This search goes through 10 films with (100) faces to find one with a work function of 4.53 eV, within 0.06 eV. The work function is calculated with PBEsol in GPAW, one candidate at a time. Before we start, let's look at the mean nearest-neighbour distance of each candidate, as found in earlier calculations.

| candidate | crystal structure | film | mean nearest-neighbour distance (Å) |
|---|---|---|---|
| ZrCo2Si2(100) | I4/mmm | 5.6 Å | 2.322 |
| MoAs2(100) | C2/m | 4.0 Å | 2.529 |
| TiTa(100) | Cmmm | 4.9 Å | 2.723 |
| NbAs2(100) | C2/m | 8.1 Å | 2.612 |
| IrO2(100) | rutile | 6.7 Å | 1.941 |
| CeRu2Si2(100) | I4/mmm | 8.3 Å | 2.499 |
| NiCu5(100) | C2/m | 8.2 Å | 2.478 |
| TeSe(100) | C2 | 11.1 Å | 2.700 |
| Si3Ge2C(100) | I-4m2 | 9.1 Å | 2.146 |
| Ba3Al2Si2(100) | Immm | 8.5 Å | 2.861 |

For films with (100) faces, earlier results show a common pattern: when the mean nearest-neighbour distance is larger, the work function is mostly smaller. Let's use that to pick candidates. The first candidate is Ba3Al2Si2(100), and its work function comes out as 2.73 eV. Because the result is too low, we choose ZrCo2Si2(100), whose mean nearest-neighbour distance of 2.322 Å is smaller. Its result is 4.57 eV. This is the crystal we were looking for, so the search is finished.